# Which of the crystals with the rock-salt structure has the required longitudinal speed of sound?

Which of 12 crystals with the rock-salt structure has a longitudinal speed of sound of 4.95 km/s, to within 0.10 km/s? The longitudinal speed of sound is calculated with PBE in GPAW, one candidate at a time. Each candidate's mean atomic mass is available in advance, and the values are set out below.

| candidate | mean atomic mass (u) |
|---|---|
| TlCl | 120 |
| PbS | 120 |
| LaS | 85 |
| NaBr | 51 |
| MnS | 43 |
| ScS | 39 |
| InP | 73 |
| PbSe | 143 |
| NaH | 12 |
| HfAs | 127 |
| SrS | 60 |
| MgO | 20 |

Earlier results for crystals with the rock-salt structure show that those with a higher mean atomic mass mostly have a lower longitudinal speed of sound. We use this to guide the choice. We begin with NaH, and its longitudinal speed of sound is found to be 5.92 km/s. Too high, so a higher mean atomic mass is wanted. We take MnS (43 u), which yields 4.95 km/s. This is the crystal that meets the target of 4.95 km/s, and we stop after two runs.